The mean nearest-neighbour distance of crystals that contain titanium: a search for a target value

The task is to find, among 16 crystals that contain titanium, a crystal with a mean nearest-neighbour distance of 2.612 Å, give or take 0.030 Å. Calculations with MACE-MPA-0, carried out in MACE, are made for one candidate after another.

Each candidate's mean atomic mass, known beforehand, appears in the table that follows.

```
candidate       structure  mean atomic mass (u)
TiRu2W               Pmma                   108
Ti3Al2Mo            P-3m1                    49
Hf2Ti2VN5            Imm2                    57
TiAl4Co2Mo           Pmm2                    46
TiNb3C2N2           P-6m2                    47
TiMoC               I-4m2                    52
HfTiMoN3               Pm                    61
ZrTiCr2N4            P2/m                    37
Sr2TiSnO6          P4/mmm                    44
Ba2Ca2HfTi3O12        P-4                    43
TiTaIr2            P4/mmm                   153
LiTiSnBiO6             R3                    48
BaSrTiRuO6          F-43m                    47
KTi2BiO6             C2/m                    44
Sr2TiTaNi2As4        C222                    82
CeTi2Sn2Sb           P4mm                    99
```

For crystals that contain titanium, earlier results suggest that the mean atomic mass and the mean nearest-neighbour distance tend to rise together: a higher mean atomic mass mostly comes with a larger mean nearest-neighbour distance. This guides the choice of candidates.

The search begins with TiAl4Co2Mo, which yields 2.563 Å. Since the value lies below the target, we turn to a crystal with a higher mean atomic mass, namely TiMoC with 52 u, and obtain 2.074 Å. Contrary to the rule of thumb, TiMoC takes us further from the target. The mean atomic mass evidently does not decide everything, and we carry on. Because the last value is too low, the next candidate should have a higher mean atomic mass. TiRu2W, at 108 u, is chosen and yields 2.601 Å. This is within the tolerance around the target of 2.612 Å, so the crystal sought has been found.